We determine the pressure at which the lattice parameter b of LaB2ClO4 (P-1) reaches 6.405 Å within 0.009 Å, using PBEsol calculations in VASP 6.6.1. Calculations are available only at the following settings: 0, 4, 8 and 12 GPa.

An initial run at 0 GPa gives 6.583 Å. The result so far is too high. Given that pressure usually shortens the lattice parameters, 8 GPa is chosen next and yields 6.461 Å. Taking the last two results as linear gives about 11.7 GPa for the target. The nearest available setting is 12 GPa, with 6.409 Å. This agrees with the target within the tolerance. The search ends after three runs.